## Search over biaxial strain in the (001) plane for a chosen density in W2MoSi6 (C222)

The density of W2MoSi6 (C222) is to be brought to 8.731 g/cm³ (tolerance 0.010 g/cm³) by varying the biaxial strain in the (001) plane. Each run uses r2SCAN in the unnamed plane-wave code. Runs can be set up at -1, -0.5, 0, +0.5 and +1 %. Intermediate settings are not possible.

Initial setting +1 %. Result: 8.634 g/cm³. So far the value is too low. The next run uses +0.5 %, chosen because stretching a crystal usually lowers its density. It gives 8.693 g/cm³. A straight line through the last two runs reaches the target at about +0.18 %. Nearest available setting 0 %: 8.753 g/cm³. The target 8.731 g/cm³ falls between the results of the neighbouring settings 0 % and +0.5 %. Neither is within tolerance. Best available: 0 %, 8.753 g/cm³. By linear interpolation the target would be reached near +0.18 %.